**Screening crystals of space group P2/m for a target density of states near the Fermi level**

This search identifies, among 12 crystals of space group P2/m, a crystal whose density of states near the Fermi level equals 0.22 states/eV per atom within 0.01 states/eV per atom, calculating one candidate at a time (WC, SIESTA). Each candidate's mean atomic mass is available beforehand:

```
candidate,mean atomic mass (u)
ZrNb2MoN4,53.63
CaAl2C2,23.61
HfNb2MoN4,64.53
CaIn2C2,58.75
BaSrSi4,56.22
TiMo3N4,48.97
WMoN,97.93
ZrMo3N4,54.39
FeCoNiPd,69.97
BaCaSi4,48.29
HfMo3N4,65.30
BaNaSi4,45.44
```

For crystals of space group P2/m, earlier results link a higher mean atomic mass mostly to a higher density of states near the Fermi level. This guides the selection. The calculation begins with BaSrSi4 and yields 0.26 states/eV per atom. To lower the result, the next candidate has a lower mean atomic mass: ZrNb2MoN4 at 53.63 u, yielding 0.29 states/eV per atom. The step to ZrNb2MoN4 went the wrong way, showing that the mean atomic mass is not all that counts. We continue. Since the value lies above the target, we turn to BaCaSi4, whose mean atomic mass is lower at 48.29 u. It gives 0.22 states/eV per atom. The search stops here: this is the crystal sought.